The share of F replaced by Cl required for a given lattice parameter a of CsF (rock salt)

Calculations with PBEsol in VASP are used to find the share of F replaced by Cl at which the lattice parameter a of CsF (rock salt) comes to 6.76 Å, allowing a deviation of 0.05 Å. Only the settings 0, 25, 50, 75 and 100 % are accessible to calculation.

The search begins at 0 %, where the value obtained is 5.96 Å. The search began at a setting at the edge of the range, where the value proved too low. This leaves settings on a single side, of which 50 % comes next. Its result is 6.55 Å.

According to a straight line through the last two points, the target lies at about 68 %. Of the available settings, 75 % is nearest. It yields 6.75 Å. This value lies within the tolerance, so no further runs are needed.